We ask which of 14 crystals that contain selenium has an effective electron mass of 1.02 mₑ, within 0.07 mₑ. We compute the effective electron mass for one candidate at a time with r2SCAN+D3(BJ) in the unnamed plane-wave code. The following table lists the minimum direct gap of every candidate from earlier calculations.

| candidate | minimum direct gap (eV) |
|---|---|
| LuYSe2F2 (R-3m) | 3.14 |
| In2SeS (R3m) | 1.01 |
| Zn2SiGeSe6 (R3) | 0.72 |
| Sn3SeS5 (R3) | 1.70 |
| MgSc2Se4 (R-3m) | 2.21 |
| Al3Ga5Se8 (P3m1) | 1.81 |
| H2Se6C7 (P-1) | 1.10 |
| Zr2Hf3Se7S3 (P3m1) | 1.32 |
| GaIn3Se3S (P3m1) | 0.96 |
| In4Te2SeS (P3m1) | 0.46 |
| Al4Se3S (P3m1) | 2.72 |
| Lu4TeSeC2 (R3m) | 0.50 |
| Zn3CdSe2S2 (R3m) | 1.85 |
| TaCu3Se4 (P-43m) | 2.20 |

Previous results on crystals that contain selenium indicate that the effective electron mass is mostly larger where the minimum direct gap is larger. The search relies on this trend.

1. We compute Sn3SeS5 first and obtain 0.42 mₑ.
2. The value lies below the target, so we move to a larger minimum direct gap. TaCu3Se4 has 2.20 eV and gives 1.04 mₑ.

The search is complete after two runs, as this crystal meets the target within the tolerance.